The biaxial strain in the (0001) plane required for a chosen density in AlBP2 (P3m1)

Our task is to locate the biaxial strain in the (0001) plane that brings the density of AlBP2 (P3m1) to 2.572 g/cm³, within 0.008 g/cm³, by means of PET-OMat-S calculations in UPET 0.3.1. Only the settings -2, -1, 0, +1 and +2 % may be used for runs. Intermediate values are not accessible.

A first calculation at -1 % gives a value of 2.611 g/cm³. As the value found so far is too high and stretching a crystal usually lowers its density, the search continues with +1 %. The result at this setting is 2.529 g/cm³. A straight line through the last two runs reaches the target at about 0.0 %. The nearest available setting is 0 %, which gives 2.572 g/cm³. This agrees with the target within the tolerance, and the search concludes.